### Tuning the lattice parameter a of Ga2B3P2N3 (Cm) by pressure

To pin down the pressure at which Ga2B3P2N3 (Cm) had a lattice parameter a of 9.84 Å, within 0.02 Å, a series of PBE runs was made in VASP 6.6.1. Only a fixed set of settings was available for the simulations: 0, 5, 10 and 15 GPa.

The first run, at 0 GPa, gave 9.89 Å. The value so far was too high. Since pressure usually shortens the lattice parameters, the next run used 10 GPa, which gave 9.72 Å. A linear estimate from the last two runs put the target near 2.9 GPa, so the run was made at 5 GPa, the closest setting available. It gave 9.80 Å. The target of 9.84 Å lay between the results for 0 GPa and 5 GPa, two neighbouring settings, but neither came within the tolerance. The closer of the two was 5 GPa, at 9.80 Å. A straight line between the two results reached the target at about 2.8 GPa.